The target was a density of 10.649 g/cm³, within 0.200 g/cm³, for Ti3Co3Si2Ge (P-62m), to be reached by choosing the share of Co replaced by Pt. The calculations were done with PBEsol in GPAW. Only 0, 33.3, 66.7 and 100 % were available as settings for the runs.

A first run was made at 33.3 %, giving 7.968 g/cm³. Since the result was too low and a single run did not show the direction, 66.7 % was tried next. The value there was 9.340 g/cm³. From the last two runs, a linear estimate placed the target near 99 %. The closest setting that could be used was 100 %, where the value was 10.569 g/cm³. That value was close enough to 10.649 g/cm³, and the search stopped there, having taken three runs.